Selection from crystals that contain zirconium by formation energy

Which of 12 crystals that contain zirconium has a formation energy of −0.77 eV/atom, within 0.09 eV/atom? We calculate the formation energy one candidate at a time with PBEsol in the unnamed plane-wave code. Earlier calculations give the mean nearest-neighbour distance of each candidate:

```
candidate            mean nearest-neighbour distance (Å)
Zr2TiGeO8 (I-4)                                   1.8676
Zr3Al3NiCu2 (P-62m)                               2.5576
ZrTi2Zn3N6 (P31m)                                 1.9811
ZrS2 (Pnma)                                       2.6258
Zr3HfAl2C2 (P3m1)                                 2.4545
Li4ZrCO6 (C2)                                     1.6919
Zr4Al2CN (P-3m1)                                  2.4426
Zr2Si (I4/mcm)                                    2.7437
Mg2ZrTiO6 (I4mm)                                  1.9155
ZrHfTi2VN5 (Imm2)                                 2.1305
ZrHf3O8 (Amm2)                                    2.0638
Zr2Pb3S7 (I4/mmm)                                 2.5995
```

Earlier results for crystals that contain zirconium show that a larger mean nearest-neighbour distance mostly goes with a higher formation energy, which guides the choice of candidates.

We start with Li4ZrCO6, which gives −2.23 eV/atom. The value is too low. Next comes ZrHf3O8, with a larger mean nearest-neighbour distance of 2.0638 Å, giving −3.51 eV/atom. Contrary to the expected trend, ZrHf3O8 moves the result away from the target. The mean nearest-neighbour distance is clearly not the whole story. To raise the result, the search moves to a larger mean nearest-neighbour distance with Zr2Si (2.7437 Å), which gives −0.85 eV/atom. This is the crystal sought, and the search ends after three runs.